**Finding the pressure that gives ScAlBi2O6 (P4/mmm) a chosen volume per atom**

This search asks which pressure gives ScAlBi2O6 (P4/mmm) a volume per atom of 11.68 Å³, with a tolerance of 0.04 Å³. The answer comes from a series of calculations with r2SCAN in VASP. Only 0, 4, 8 and 16 GPa are available as settings for the runs, and any answer must be chosen from among them.

We begin with a first run at 0 GPa, which gives 11.95 Å³. Because the current value is too high, we need to push it the other way. Here a basic physical fact helps: pressure lowers the volume per atom. Following it, we choose 4 GPa and obtain 11.70 Å³. That result is close enough to the target, 11.68 Å³, and the search ends after two runs.